Tuning the mean nearest-neighbour distance of InN (zinc blende) by biaxial strain in the (111) plane

For InN (zinc blende), the biaxial strain in the (111) plane is sought at which the mean nearest-neighbour distance equals 2.171 Å to within 0.001 Å. The runs use r2SCAN in VASP 6.6.1. Calculations can be done at 0, +1, +2 and +3 % and at no other setting.

A first calculation at +3 % yields 2.176 Å. It is known that stretching a crystal usually moves its atoms apart. With the current value too high, the search continues at +1 %, which yields 2.171 Å. With 2.171 Å at +1 %, the target of 2.171 Å is met after two runs.